# Tuning the basal-plane product of resistivity and mean free path of Ti (P6/mmm) through the pressure

The question for Ti (P6/mmm) is this: at which pressure does its basal-plane product of resistivity and mean free path come to 13.925 ×10⁻¹⁶ Ω m², within 0.200 ×10⁻¹⁶ Ω m²? Calculations with PBE in VASP 6.6.1 will tell us. Here the choice is limited: a run can be performed at 0, 3, 6 and 12 GPa, and at no other setting.

Starting at 0 GPa, we obtain 15.288 ×10⁻¹⁶ Ω m².

A value that is too high at an end of the range tells us which way to go, since settings exist on one side only. The next step is 6 GPa, and this run gives 13.189 ×10⁻¹⁶ Ω m².

The straight line through the two most recent runs crosses the target at about 3.9 GPa. Taking the closest available setting, 3 GPa, we find 13.832 ×10⁻¹⁶ Ω m².

Since this is within the tolerance of the target, the search ends at this point.